The biaxial strain in the (11-20) plane is sought at which Mg2Zn3CdSe6 (P3m1) has an in-plane stress of −0.5 GPa, with a tolerance of 0.1 GPa. Calculations with PBEsol in GPAW decide the question. Calculations are available only at the following settings: -1, -0.5, +0.5 and +1 %.

Run 1: at +1 %, result 0.9 GPa. The setting +0.5 % is chosen next, since the value so far is too high and more stretching needs more tensile stress. The calculation at +0.5 % gives 0.4 GPa.

A straight line through the two most recent runs puts the target at roughly −0.40 %. The next run uses −0.5 %, the closest possible setting, and yields −0.4 GPa. The tolerance is met, and no further runs are needed. The search took three runs.